Here the strain along [100] under uniaxial stress serves as the setting to be tuned. The goal is a mean nearest-neighbour distance of 2.594 Å for GaInSbAs (Pmm2), within 0.001 Å, as calculated with PET-OMAD-S in UPET. Only the settings -2.4, -1.2, 0, +1.2 and +2.4 % are accessible in the calculations.

Starting at 0 %, the calculation returns 2.580 Å.

It is known that stretching a crystal usually moves its atoms apart. With the current value too low, this fixes the side on which the next setting lies. The run at +2.4 % gave 2.593 Å.

This value is within the tolerance. The search ends after two runs.